We sought the biaxial strain in its plane at which the minimum direct gap of Sn2TeSe (single layer) reaches 0.865 eV, within 0.020 eV, using r2SCAN calculations in VASP. Runs are available at -2.4, -1.2, 0, +1.2 and +2.4 % and at no other settings.

A calculation at 0 % gives a value of 0.770 eV. As the result lies below the target and one point alone does not show which way to proceed, we tried -2.4 % next, obtaining 0.558 eV. The last two values, joined by a straight line, point to about +1.1 %. Since +1.2 % is the closest available setting, it was used next and gives 0.878 eV. With the target of 0.865 eV now matched within the tolerance, the search ends after three runs.

All runs described above are summarised below, in the order in which they were performed.

| strain (%) | minimum direct gap (eV) |
|---|---|
| 0 | 0.770 |
| -2.4 | 0.558 |
| 1.2 | 0.878 |